To find the biaxial strain in the (001) plane that gives Si3C5 (P-43m) a mean nearest-neighbour distance of 1.7408 Å (within 0.0007 Å), I ran SevenNet 0.13.0 with SevenNet-l3i5 at several settings. The calculations can only be done at -2.25, -1.5, -0.75 and 0 %, so those are the values to pick from.

At −2.25 %, the result was 1.7321 Å.

So far the value is too low. Since stretching a crystal usually moves its atoms apart, the next setting should be −1.5 %. It gives 1.7356 Å.

Right direction, not far enough. I moved on to 0 %, and got 1.7430 Å.

A straight line through the two latest results hits the target near −0.45 %. The nearest setting is −0.75 %, and there the result was 1.7393 Å.

The search ends without a match. The target of 1.7408 Å lies between the results for −0.75 % and 0 %, which are neighbouring settings. Both miss the tolerance. −0.75 % comes closest, with 1.7393 Å. A line between the two points gives about −0.45 %.

All runs are in the table below, first to last.

<table>
<tr><th>strain (%)</th><th>mean nearest-neighbour distance (Å)</th></tr>
<tr><td>−2.25</td><td>1.7321</td></tr>
<tr><td>−1.5</td><td>1.7356</td></tr>
<tr><td>0</td><td>1.7430</td></tr>
<tr><td>−0.75</td><td>1.7393</td></tr>
</table>